# Screening crystals of space group P4/mmm that contain silver for a target density

Among 13 crystals of space group P4/mmm that contain silver, the search looks for a density of 12.135 g/cm³, within 0.300 g/cm³. Each candidate is calculated in turn with PBE in GPAW.

The candidates and their known mean atomic masses:

| candidate | mean atomic mass (u) |
|---|---|
| KAg | 73 |
| TaCo2Ag | 102 |
| NaAgO | 49 |
| Ga6AgPd | 79 |
| Zr2AlAgO6 | 41 |
| LiAgCl2 | 46 |
| AlAgSn2O6 | 47 |
| Zn5Ni4Ag | 67 |
| CuAgAu2 | 141 |
| Ga4AgPt | 97 |
| Hf2AlAgO6 | 59 |
| Ti2AlAgO6 | 33 |
| ZnAg | 87 |

Earlier results show a pattern for crystals of space group P4/mmm that contain silver. Those with a higher mean atomic mass mostly also have a higher density, which guides the next pick.

For LiAgCl2, the first candidate, the result is 3.770 g/cm³. Too low, so next is CuAgAu2, with its higher mean atomic mass (141 u). It comes out at 14.167 g/cm³. Above the target. A lower mean atomic mass is tried with TaCo2Ag (102 u), which gives 12.332 g/cm³. That matches the target of 12.135 g/cm³, so this is the crystal sought. The search ends after three runs.